### Finding the pressure that gives MgF2 (rutile) a desired maximum zone-centre phonon frequency without LO shift

We ask at which pressure the maximum zone-centre phonon frequency without LO shift of MgF2 (rutile) reaches 523.04 cm⁻¹, within 3.00 cm⁻¹, and answer this with PBEsol calculations in Quantum ESPRESSO. Runs are available at 0, 2, 4 and 6 GPa and at no other settings.

Our first calculation was done at 2 GPa. It yields 515.04 cm⁻¹. This is too low. We needed a second point to see which direction helps and chose 0 GPa, which gives 500.24 cm⁻¹. Following a straight line through the two most recent runs, we expect the target around 3.1 GPa. At 4 GPa, the nearest available setting, we obtain 528.85 cm⁻¹. Between 2 GPa and 4 GPa, two neighbouring settings, the result passes through 523.04 cm⁻¹, yet neither run is within the tolerance. We therefore report 4 GPa as the closest, at 528.85 cm⁻¹, and note that linear interpolation gives about 3.2 GPa.

For reference, every run discussed so far is collected below in the order it was made.

```
pressure (GPa)  max. phonon at Γ, no LO shift (cm⁻¹)
2                                             515.04
0                                             500.24
4                                             528.85
```